Calculations with PBEsol in Quantum ESPRESSO 7.5 are used to find the pressure at which the elastic constant C11 of PbS (rock salt) comes to 170.7 GPa, within 2.0 GPa. The available runs cover 0, 1, 2 and 3 GPa and nothing in between.

A first run at 1 GPa returns 160.4 GPa. This falls short of the target, but with only one result the direction is unclear. A second run at 0 GPa gives 149.4 GPa. The last two results, joined by a straight line, suggest about 1.9 GPa. At 2 GPa, the nearest setting on offer, the value is 170.6 GPa. The value meets the target of 170.7 GPa within the tolerance. The search is complete after three runs.